The aim is to find the biaxial strain in the (0001) plane at which Hg2AsF (P-6m2) has a density of 8.43 g/cm³, to within 0.02 g/cm³. Each trial setting is calculated with PET-OMat-S using UPET. Runs are available at -1.5, -0.75, 0, +0.75 and +1.5 % and at no other settings.

Starting at 0 %, we get a result of 8.33 g/cm³. The value obtained so far is too low. Since stretching a crystal usually lowers its density, the next run uses -1.5 %, which gives 8.53 g/cm³. The linear estimate from the last two runs is about -0.75 %. The nearest setting we can use is -0.75 %, and it gives 8.43 g/cm³. With this result inside the tolerance, we stop after three runs.